We want the strain along [11-20] under uniaxial stress at which the volume per atom of NbW3SeS7 (P3m1) reaches 18.67 Å³, within 0.01 Å³. r2SCAN+D3(BJ) calculations in VASP answer this. The runs exist for -0.8, 0, +0.8 and +1.6 %, and for no other settings.

Run one uses 0 % and yields 18.58 Å³. Physics points the way here: stretching a crystal usually gives it more volume. With the value too low, we pick +1.6 %. The result is 18.76 Å³.

The linear estimate from the last two runs is about +0.80 %. The nearest setting we can use is +0.8 %. The result is 18.67 Å³. The result is within the tolerance, so no further run is needed.